## Matching a wanted elastic constant C11 within crystals of space group P-6m2 that contain nitrogen

This search looks among 9 crystals of space group P-6m2 that contain nitrogen for one whose elastic constant C11 is 552 GPa within 5 GPa, calculating candidates one by one with r2SCAN in the unnamed plane-wave code. The candidates and their mean nearest-neighbour distances, known from earlier calculations, are listed below.

| candidate | mean nearest-neighbour distance (Å) |
|---|---|
| HfNbN2 | 2.226 |
| HfWN2 | 2.197 |
| NbMo3N4 | 2.169 |
| CrMoCN | 2.066 |
| Hf3MoN4 | 2.225 |
| Zr3MoN4 | 2.233 |
| TaNbN2 | 2.206 |
| TaNb2CN2 | 2.221 |
| Nb2VCN2 | 2.163 |

For crystals of space group P-6m2 that contain nitrogen, earlier results indicate that the elastic constant C11 is mostly lower where the mean nearest-neighbour distance is larger, and the search made use of this.

The first candidate is CrMoCN, whose elastic constant C11 comes out as 637 GPa. This is too high, so a crystal with a larger mean nearest-neighbour distance comes next: Nb2VCN2, whose mean nearest-neighbour distance is 2.163 Å. It gives 551 GPa. This is the crystal that was sought, and the search ends here.